We sought the share of Cd replaced by Zn at which the band gap of Cd5Se2S3 (Cm) reaches 1.34 eV, within 0.04 eV, using PBE calculations in GPAW. Runs are available at 0, 40, 60, 80 and 100 % and at no other settings.

Starting at 60 %, we obtain 1.16 eV. Since the first value is below the target and its dependence on the setting is not yet known, a second run at 80 % was made. The result is 1.32 eV. With 1.32 eV at 80 %, the target of 1.34 eV is reached. The search took two runs.